### Adjusting the strain along [0001] under uniaxial stress to set the mean nearest-neighbour distance of SiGe5Sn2 (P3m1)

Using GFN1-xTB in tblite, we look for the strain along [0001] under uniaxial stress that gives SiGe5Sn2 (P3m1) a mean nearest-neighbour distance of 2.505 Å, within 0.001 Å. Only a discrete set of settings can be examined here, namely 0, +0.75, +1.5 and +2.25 %.

A first calculation at +1.5 % yields 2.500 Å.

It helps here to recall that stretching a crystal usually moves its atoms apart. The value obtained so far is too low, so the next run uses +2.25 %, on the side this indicates, and yields 2.504 Å. This is close enough to the target, and no further run is needed.